Which of 10 crystals that contain scandium has a band gap of 1.8 eV within 0.1 eV? Band gap is calculated one candidate at a time with LAK in VASP. Structures were relaxed beforehand with rev-vdW-DF2.

Each candidate with its mean atomic mass, known beforehand:

| candidate | structure | mean atomic mass (u) |
|---|---|---|
| ScInPI | P4mm | 79.4 |
| ScBN2 | Pmm2 | 20.9 |
| ScB5N6 | Cm | 15.3 |
| ScBN2 | P3m1 | 20.9 |
| ScInGe2Te5 | P3m1 | 104.8 |
| Sc2Ge2Se5 | P-3m1 | 70.0 |
| ScFeCl6 | R3 | 39.2 |
| ScGe2SbTe5 | P3m1 | 105.6 |
| ScInPCl | P4mm | 56.5 |
| Sc2Ge2S5 | P-3m1 | 43.9 |

For crystals that contain scandium, earlier results link a higher mean atomic mass mostly to a smaller band gap. The choice of candidates follows this.

Candidate 1 is ScBN2 (P3m1), with a band gap of 2.9 eV. The value is above the target, so the next candidate has a higher mean atomic mass. This is Sc2Ge2S5 (43.9 u), which gives 1.3 eV. Linear estimate: mean atomic mass of about 36.7 u. Closest remaining candidate ScFeCl6 (39.2 u) gives 1.8 eV. Close enough to 1.8 eV, so this is the crystal sought.